On the biaxial strain in the (0001) plane required for a target strain normal to the plane in InF3 (R-3c)

At which biaxial strain in the (0001) plane the strain normal to the plane of InF3 (R-3c) reaches 0.4 %, within 0.1 %, is determined below by a series of PBEsol calculations in Quantum ESPRESSO 7.5. The available runs are restricted to the settings -1.5, -0.75, +0.75 and +1.5 %.

The initial run is made at +0.75 % and gives -0.5 %.

As the current value is too low and a crystal that is stretched in a plane usually gets thinner across it, the search moves to -0.75 %. The result there is 0.4 %.

The value is within the tolerance of the target, so the search stops here, after two runs in total.